For SnO2 (rutile) we ask which share of Sn replaced by Si gives a density of 4.1 g/cm³ within 0.2 g/cm³. The answer comes from a series of rigid-ion Morse calculations carried out in LAMMPS 22 Jul 2025. Our choice is restricted to 0, 25, 50, 75 and 100 %, because these are the only settings at which a run can be done.

The first run, at 50 %, gives 5.7 g/cm³. That is too high, and from a single run we cannot tell which way to go. A second run at 75 % gives 5.0 g/cm³. The direction was right, the step too short. At 100 %, further on, the result is 4.0 g/cm³. This is close enough to 4.1 g/cm³, so the search is complete after three runs. If we interpolate between the runs, the value of exactly 4.1 g/cm³ falls at about 97.5 %.